We want to find the pressure at which the change in volume per atom of BAs (zinc blende) comes to -5.639 %, to within 0.300 %, and use PBE calculations in VASP for this purpose. Runs exist for 3, 6, 9 and 12 GPa and for no other settings, so the question has to be answered on this grid.

The search begins at 6 GPa, where the value is -4.084 %. That is too high, and a single run does not show which way to move, so a second run follows at 9 GPa. It gives -5.843 %. This is within the tolerance of the target, so the search ends here. Between the runs, an interpolation places the exact value of -5.639 % at about 8.65 GPa.